The task is to find, among 14 crystals of space group Pm-3m, one with a minimum optical phonon frequency of 37.58 cm⁻¹ within 5.00 cm⁻¹. Each candidate is calculated in turn with r2SCAN in VASP 6.6.1.

The mean atomic mass of each candidate is already known:

| candidate | mean atomic mass (u) |
|---|---|
| Pd3PtSi8 | 61.6 |
| Ag4Br3Cl | 88.3 |
| Sr3SbN | 79.7 |
| Cs3TeF | 109.1 |
| AlNi3C | 43.0 |
| CaB6 | 15.0 |
| ZrV3C4 | 36.5 |
| SrB6 | 21.8 |
| HfIn3N4 | 72.4 |
| Y3InN | 79.1 |
| Sr3BiN | 97.2 |
| Ca3AsN | 41.8 |
| Ti3AlN | 36.9 |
| HfV3C4 | 47.4 |

To choose the next candidate, use the trend seen earlier for crystals of space group Pm-3m: those with a higher mean atomic mass mostly have a lower minimum optical phonon frequency.

For Y3InN, the first candidate, the calculation gives 114.54 cm⁻¹.

The result lies above the target, so Cs3TeF, whose mean atomic mass is higher at 109.1 u, is tried. It gives 34.53 cm⁻¹.

Match found. The search is complete after two runs.